**CrAgSeS (R3m): finding the pressure that gives a chosen volume per atom**

For CrAgSeS (R3m) I wanted the pressure at which the volume per atom reaches 18.566 Å³, within 0.070 Å³. I searched for it with PBE calculations in GPAW 26.7.0. The available settings are 0, 1.5, 3 and 6 GPa. No runs are possible between or beyond these values.

I began with a run at 0 GPa and got 19.932 Å³. At this point the result was too high. It is known that pressure lowers the volume per atom, and that told me which side to search on. The next setting was 3 GPa, with a result of 19.167 Å³. Following a straight line through the last two runs leads to about 5.4 GPa. The nearest available setting, 6 GPa, gave 18.529 Å³. Since this lies within the tolerance, no further runs were needed. The search took three runs in total.